Using PBE in VASP, we calculate the Debye temperature of Mo (bcc) at several values of the pressure until it reaches 464.3 K, within 0.8 K. Here the available settings are 0, 2.5, 5 and 7.5 GPa, and results exist for no others.

At 0 GPa, the first run gives a value of 452.6 K. We started at one end of the available settings, and the value there is too low. Only the settings on the opposite side can help, so the next run uses 5 GPa and yields 463.9 K. This is within the tolerance, so the search ends here after two runs.